Which of 14 crystals that contain oxygen has a longitudinal speed of sound of 6.1 km/s, within 0.2 km/s? We calculate the longitudinal speed of sound one candidate at a time with PBEsol in the unnamed code.

Earlier calculations give the volume per atom of each candidate:

```
candidate   structure  volume per atom (Å³)
Ge2CO6             C2                11.133
MoSnO4         I4_1md                11.747
Ba2Mn2As2O   P6_3/mmc                23.047
ZrGeO4           Cmmm                11.122
ZrHfGe2O8        C2/m                11.302
Th2AsIO2         P4mm                20.992
TiO2             Pa-3                 9.472
Sr2MnAlO5F       Pmmm                10.850
FeH4Cl2O2        C2/m                11.885
KV2O5            Pmmn                14.291
Sn2CO6             C2                11.942
SrSn2PbO6      P4/mmm                13.440
LaWO4            Cmmm                14.236
LaScAl2O6       P-3m1                11.764
```

For crystals that contain oxygen, earlier results link a larger volume per atom to a lower longitudinal speed of sound in most cases. Candidates are picked with this in mind. First, TiO2: the result is 9.3 km/s. Too high. The next choice is KV2O5, whose volume per atom of 14.291 Å³ is larger, and its result is 5.1 km/s. From the last two results, a linear estimate points to a volume per atom of roughly 13.144 Å³. Among those left, SrSn2PbO6 is closest with 13.440 Å³. It returns 6.0 km/s. This is within the tolerance, so this crystal is the one sought.